**Adjustment of pressure to set the mean nearest-neighbour distance of Co2NiSi6 (P-3m1)**

The pressure at which Co2NiSi6 (P-3m1) has a mean nearest-neighbour distance of 2.2311 Å (tolerance 0.0030 Å) is determined from a series of PBEsol calculations with Quantum ESPRESSO 7.5. Calculations are available only at 0, 4, 8, 12 and 16 GPa.

The first run, at 0 GPa, gives 2.2815 Å. The result is too high. The next setting, 8 GPa, was taken on the side indicated by the fact that pressure usually brings the atoms closer together. It gave 2.2551 Å. The straight line through the previous two results meets the target at roughly 15.3 GPa, so the next run is at 16 GPa, the closest setting available. It gives 2.2313 Å. This is within the tolerance of the target, and the search ends.